Which of 12 point defects in crystals that contain aluminium has a change in volume per atom of -2.9 %, within 0.2 %? To answer this, the change in volume per atom is computed with GFN1-xTB, using tblite, for one candidate at a time. For each candidate, the distance to the site's neighbours has already been calculated. These values are given in the table that follows.

| candidate | crystal structure | defect | mean distance to neighbours (Å) |
|---|---|---|---|
| Al8BiAs7 | Pmm2 | Si-doped, cell of 32 atoms | 2.383 |
| GaAl3As4 | Cm | Mg-doped, cell of 32 atoms | 2.508 |
| Al5GaAs2P4 | Cm | 12.5% C | 2.100 |
| AlGaInAs3 | P3m1 | Pb-doped, cell of 24 atoms | 2.755 |
| Al2In2AsP3 | Pm | Te-doped, cell of 32 atoms | 2.797 |
| AlGa2In2P5 | Cm | Se-doped, cell of 30 atoms | 2.546 |
| Al2Ga2SbAs3 | Amm2 | Si-doped, cell of 48 atoms | 2.387 |
| Al2InAsP2 | P3m1 | 25% Se | 2.587 |
| Al2In5AsP6 | Imm2 | 20% Sn | 2.519 |
| Al2GaInAsP3 | Cm | Zn-doped, cell of 48 atoms | 2.511 |
| AlGaIn2P4 | P-4m2 | 12.5% Sn | 2.572 |
| Al3Ga4As7 | R3m | Hg-doped, cell of 42 atoms | 2.679 |

Among point defects in crystals that contain aluminium, a larger distance to the site's neighbours has mostly gone with a larger change in volume per atom in earlier results, and the search makes use of this.

The first calculation is made for Zn-doped Al2GaInAsP3 and yields 0.6 %.

Because the last result is too high, the search moves to a crystal with a smaller distance to the site's neighbours, namely Al5GaAs2P4 with 12.5% C (2.100 Å). The result is -3.9 %.

The result lies below the target, so the search turns to Si-doped Al8BiAs7, whose distance to the site's neighbours of 2.383 Å is larger. Its calculated value is 0.0 %.

The interval from 2.100 Å to 2.383 Å is where, according to the results and the guiding rule, the distance to the site's neighbours of the wanted crystal should lie. None of the candidates not yet computed falls inside it, and the search therefore ended without a result. Its closest approach was Al5GaAs2P4 with 12.5% C, at -3.9 %.